We searched for the strain along [110] under uniaxial stress that brings the density of ZrNbO4 (P4/mmm) to 6.16 g/cm³ within 0.01 g/cm³, using MACE-MPA-0 in MACE. We can run at 0, +1.2, +2.4 and +3.6 % and at no other setting.

First result: 6.25 g/cm³, at 0 %. So far the result is too high, and stretching a crystal usually lowers its density. The search therefore moves to +2.4 %, with 6.16 g/cm³. That is within tolerance, so no further run is needed. The search took two runs.